### Adjustment of the volume per atom of Ti (hcp) by share of Ti replaced by Sc

The following runs, performed with r2SCAN in VASP, seek the share of Ti replaced by Sc that brings the volume per atom of Ti (hcp) to 18.096 Å³, with a tolerance of 0.300 Å³. Calculations are available only at the following settings: 0, 12.5, 50, 87.5 and 100 %.

A first calculation at 87.5 % returns 23.788 Å³.

The value is too high, and one run alone does not indicate how the setting should change. A second calculation at 12.5 % yields 18.027 Å³.

This value meets the target of 18.096 Å³ within the tolerance, which concludes the search.

If the runs are interpolated, a value of precisely 18.096 Å³ corresponds to a setting of approximately 13.4 %.